We look for the biaxial strain in the (0001) plane at which Al2AsP (P3m1) has a minimum direct gap of 1.53 eV. A deviation of up to 0.04 eV is accepted. Each run is a PBEsol+D3(BJ) calculation with Quantum ESPRESSO. Runs can be done at 0, +1.2, +2.4 and +3.6 % and nowhere else. Any answer has to come from one of these settings.

The search begins at 0 %, with a result of 1.93 eV.
Run one sat at the edge of the available settings. The value it gave was too high. So the search can only move one way from here. Next up is +2.4 %, which gives 1.52 eV.
This matches 1.53 eV within the tolerance. No further runs are needed.